Tuning the density of CdCO3 (R-3c) by biaxial strain in the (10-10) plane

Find the biaxial strain in the (10-10) plane at which CdCO3 (R-3c) has a density of 5.03 g/cm³, within 0.01 g/cm³. The runs use PBE+D3 in SIESTA. The available settings are limited to -3.6, -2.4, -1.2 and 0 %.

We begin at 0 % and obtain 4.86 g/cm³. With the value too low and given that stretching a crystal usually lowers its density, the search moves to -1.2 %. Result: 4.92 g/cm³.

A straight line through the last two runs reaches the target at about -3.4 %. The nearest available setting is -3.6 %, which gives 5.04 g/cm³. This matches 5.03 g/cm³ within the tolerance, which ends the search.